Which of 10 crystals that contain iron has a volume per atom of 13.9 Å³, within 0.1 Å³? We calculate the volume per atom one candidate at a time with WC in GPAW. We start from the mean atomic mass, already known for all candidates:

```
candidate  structure  mean atomic mass (u)
FeRh       CsCl type                  79.4
FePt       CsCl type                 125.5
FeNi          P4/mmm                  57.3
AlFe3          Fm-3m                  48.6
FePd       CsCl type                  81.1
FeNi       CsCl type                  57.3
FeNiPdPt        Pmmm                 104.0
AlFe2Mo      Heusler                  58.7
TaAlFe2      Heusler                  79.9
CrAlFe2      Heusler                  47.7
```

Earlier results for crystals that contain iron suggest a rule of thumb. If the mean atomic mass is higher, the volume per atom is mostly larger as well, and this steers the search. The first candidate is FeNi (CsCl type), and its volume per atom comes out as 11.2 Å³. The result is too low. Next comes FePt, whose mean atomic mass is higher at 125.5 u, and it yields 13.8 Å³. The search therefore ends with this crystal as the one we are looking for.